### Selecting from crystals of the CdI2 type by elastic constant C33

Goal: an elastic constant C33 of 104 GPa (tolerance 7 GPa) among 10 crystals of the CdI2 type. Method: r2SCAN in the unnamed plane-wave code, one candidate per run.

From earlier calculations I already have the volume per atom for every candidate, as shown in the following table.

```json
[
  {"candidate": "Nb2C", "volume per atom (Å³)": 14.12},
  {"candidate": "NbMo2", "volume per atom (Å³)": 16.31},
  {"candidate": "Ga2Au", "volume per atom (Å³)": 17.92},
  {"candidate": "In2Au", "volume per atom (Å³)": 23.53},
  {"candidate": "Nb2Si", "volume per atom (Å³)": 17.72},
  {"candidate": "TiMo2", "volume per atom (Å³)": 15.72},
  {"candidate": "TiW2", "volume per atom (Å³)": 15.93},
  {"candidate": "Hf2C", "volume per atom (Å³)": 16.46},
  {"candidate": "Ta2Nb", "volume per atom (Å³)": 18.04},
  {"candidate": "Nb2B", "volume per atom (Å³)": 14.72}
]
```

I guide the choice by a trend seen in earlier results for crystals of the CdI2 type: those with a larger volume per atom mostly have a lower elastic constant C33.

My first calculation was for TiMo2. It gave 259 GPa. The result is above the target. Next came Ta2Nb, with a larger volume per atom of 18.04 Å³, which gave 274 GPa. The result for Ta2Nb moved away from the target, against the rule of thumb, so volume per atom alone does not settle the matter. I continued the search. To bring the value down, I picked In2Au, with a larger volume per atom (23.53 Å³), and got 102 GPa. With this result inside the tolerance, I have found the crystal, after three runs.